The in-plane stress of TaW3SeS7 (P3m1) is to be brought to -9.49 GPa, within 0.90 GPa. The required biaxial strain in the (0001) plane is found by runs with PBE+D3(BJ), done in VASP 6.6.1. Runs are possible only at -3, -1.5, +1.5 and +3 %.

A first run at -1.5 % gives -4.50 GPa.

-3 % is chosen next. The reason is that the current value is too high and more stretching needs more tensile stress. The run at -3 % gives -9.49 GPa.

With this, the tolerance is met after two runs. No further runs are made.